Matching a target maximum atomic spin moment across crystals of space group P2/m

Among 14 crystals of space group P2/m, we look for one with a maximum atomic spin moment of 0.59 μB within 0.09 μB. PBE calculations in GPAW handle one candidate after the other. A prior relaxation with PBEsol provides the crystal structures for these calculations. The following table lists the density of states near the Fermi level for each candidate, taken from earlier calculations.

\begin{tabular}{lr}
\hline
candidate & DOS within 0.2 eV of the Fermi level (states/eV per atom) \\
\hline
Al5CoCu3 & 0.438 \\
VPtTe4 & 0.572 \\
VBiTe4 & 0.596 \\
TiCr2MoN4 & 0.495 \\
HfTiCr2N4 & 0.241 \\
Fe4Ni5Pt & 0.743 \\
CoPd2Pt & 1.327 \\
VFeB8 & 0.257 \\
FeCo3 & 0.995 \\
ZrTi2CrN4 & 0.484 \\
MnReS4 & 0.347 \\
MnFeB8 & 0.186 \\
Fe5Ni3Pt2 & 0.629 \\
MnFe2Ni3 & 0.958 \\
\hline
\end{tabular}

The search draws on a trend from earlier results: crystals of space group P2/m with a higher density of states near the Fermi level mostly have a larger maximum atomic spin moment.

1. We start with ZrTi2CrN4, whose maximum atomic spin moment comes out as 1.81 μB.
2. Too high, so we choose MnFeB8, whose density of states near the Fermi level is lower at 0.186 states/eV per atom. Its result is 0.53 μB.

With this result inside the tolerance, the search is complete.